### BiSbTe3 (single layer): choosing the biaxial strain in its plane to reach a target minimum direct gap

We want to find the biaxial strain in its plane at which BiSbTe3 (single layer) has a minimum direct gap of 1.000 eV, give or take 0.008 eV. The runs use PBE in GPAW 26.7.0. Structural relaxation was done beforehand with PBEsol. For this question the available settings are 0, +0.75, +1.5 and +3 %. Intermediate values cannot be run.

A first run at 0 % yields 1.025 eV. Because the first run already sat at the end of the range and came out too high, every remaining setting lies on one side of it. We therefore continued with +1.5 % and obtained 0.973 eV.

Drawing a straight line through the last two results, we expect the target at about +0.72 %. The nearest setting we can use is +0.75 %, and it gives 1.015 eV. Neither +0.75 % nor +1.5 % gives a result within the tolerance, although the target of 1.000 eV lies between them and they are adjacent among the available settings. The closer of the two is +0.75 %, with 1.015 eV. Drawing a straight line between their results gives an estimate of about +1.02 % for the target.

The runs discussed above are listed in the table that follows, in the order they were performed.

| strain (%) | minimum direct gap (eV) |
|---|---|
| 0 | 1.025 |
| 1.5 | 0.973 |
| 0.75 | 1.015 |